Finding the biaxial strain in the (001) plane that gives MgZn3Te4 (Amm2) a target band gap

Target: a band gap of 1.169 eV for MgZn3Te4 (Amm2), give or take 0.005 eV. The setting to find is the biaxial strain in the (001) plane. Calculations are done with PBE+D3(BJ) in CP2K 2026.2. The available settings are -0.75, 0, +0.75 and +1.5 %. There are no runs at any other setting.

We start at 0 %. That gives 1.273 eV. That is too high, and one run does not tell us which way to go. So a second run at -0.75 %: it gives 1.275 eV. Moving that way made it worse, so +1.5 % next, on the other side. Result: 1.169 eV. Inside the tolerance. The search finishes after three runs.